For ZnO (rock salt), the share of Zn replaced by Mg was sought at which the Debye temperature equalled 912 K to within 20 K. The runs used PBE in VASP. The workflow allowed runs at 0, 25, 50, 75 and 100 % and at no other settings.

A first calculation was made at 50 %. The result was 641 K. Being too low, the first result alone did not indicate which way to move. A second run at 75 % gave 756 K. Since the last step had not gone far enough, the next run went on to 100 %. It gave 906 K. This was within the tolerance of the target, and the search ended after three runs.

The complete set of runs, in the order they were submitted, is given in the table that follows.

\begin{tabular}{lr}
\hline
share replaced (\%) & elastic Debye temperature (K) \\
\hline
50 & 641 \\
75 & 756 \\
100 & 906 \\
\hline
\end{tabular}